The aim was to find the strain along [0001] under uniaxial stress at which the band gap of Zn4CdS5 (R3m) came to 1.407 eV, within 0.009 eV. The runs used PBEsol in VASP 6.6.1. Only a fixed set of settings was available for the simulations: -1, 0, +1 and +2 %.

At 0 %, the starting point, the result was 1.528 eV. Too high, and with only one point the direction was unknown. A second run at +2 % gave 1.406 eV. This matched 1.407 eV closely enough, and the search was complete. Interpolating between the runs, exactly 1.407 eV would have been reached at about +1.98 %.